# Tuning the volume per atom of Zr2Si2SO7 (Cm) by share of Zr replaced by Sn

At what share of Zr replaced by Sn does Zr2Si2SO7 (Cm) have a volume per atom of 13.342 Å³, to within 0.040 Å³? I find out with calculations in VASP 6.6.1, using PBE. Calculations can be done at 0, 25, 50, 75 and 100 % and at no other settings.

I start at 50 % and obtain 13.100 Å³. The value is below the target. A single run does not tell me the direction, so I try 75 % next and get 13.265 Å³. The last step went the right way but not far enough, so I go on to 100 %. It gives 13.447 Å³. I end the search without a match. Between 75 % and 100 %, two neighbouring settings, the result passes 13.342 Å³, yet both fall outside the tolerance. Of the two, 75 % comes closest with 13.265 Å³. Interpolating linearly, I place the target at about 86 %.